We are looking among 9 crystals that contain yttrium for one with a transverse speed of sound of 3.99 km/s, give or take 0.07 km/s. Candidates are calculated one by one with SevenNet-0 in SevenNet 0.13.0.

The mean nearest-neighbour distance for each candidate is already known from earlier calculations:

```
candidate   structure  mean nearest-neighbour distance (Å)
Y3ScGa2N6        C2/m                                2.282
YAl3       Cu3Au type                                3.015
YScIn2N4           Cm                                2.310
LaY2AlO6       Cmc2_1                                2.019
Y2TaAs3O         Immm                                2.477
YScP2O8         I-4m2                                1.674
La2YScO6        P-3m1                                2.302
Na3Y3Se5S          Cm                                2.873
YAlO3             R-3                                1.988
```

For crystals that contain yttrium, earlier results point to a trend: as the mean nearest-neighbour distance goes up, the transverse speed of sound mostly goes down. So a larger mean nearest-neighbour distance suggests a lower transverse speed of sound, and we pick accordingly. Our first run is on Y2TaAs3O, which gives 2.11 km/s. Too low. Next is YScP2O8, whose mean nearest-neighbour distance is smaller at 1.674 Å, and it gives 3.96 km/s. That matches the target of 3.99 km/s, and the search ends with this crystal.